The task: find the strain along [010] under uniaxial stress at which FeCo9 (Amm2) has a mean nearest-neighbour distance of 2.4619 Å, within 0.0030 Å. We use EAM in LAMMPS 22 Jul 2025 for each run. Only a fixed set of settings can be run: -3, -2, -1 and 0 %.

First run: at 0 %, we get 2.5021 Å. The last value was too high. Since stretching a crystal usually moves its atoms apart, the right move is toward -2 %. The result there is 2.4622 Å. This is close enough to the target of 2.4619 Å, and we stop after two runs.